**Screening crystals that contain lead for a target band gap**

Here is how I searched 13 crystals that contain lead for a band gap of 1.672 eV, within 0.100 eV. The runs used revTPSS in VASP, one candidate at a time. All crystal structures come from an earlier relaxation with PBE.

Each candidate's mean atomic mass was already available:

| candidate | structure | mean atomic mass (u) |
|---|---|---|
| Si2Ge2PbC | P3m1 | 70.11 |
| PbTiO3 | cubic perovskite | 60.61 |
| GeSn2Pb3 | Imm2 | 155.27 |
| HfTiPb2O6 | Pmm2 | 73.68 |
| Ba2RuPbO6 | C2/m | 67.89 |
| Ba2TiPbO6 | Fm-3m | 62.57 |
| Pb2TeSe | P-4m2 | 155.24 |
| GePb3C2 | P3m1 | 119.71 |
| LiPbN | P4_2/mmc | 76.05 |
| BaZn4Pb7S12 | Pm | 93.08 |
| ZrTiPb2O6 | P4/mmm | 64.95 |
| GePb2C | P3m1 | 124.76 |
| BaTiSnPbO6 | Imm2 | 60.71 |

Earlier results for crystals that contain lead show that those with a higher mean atomic mass mostly have a smaller band gap. I used that to pick the next candidate. Ba2RuPbO6 came first, with a result of 0.000 eV. That is too low, so I picked a crystal with a lower mean atomic mass: PbTiO3, at 60.61 u. It gave 1.667 eV. PbTiO3 comes out at 1.667 eV, which meets the target. That took two runs.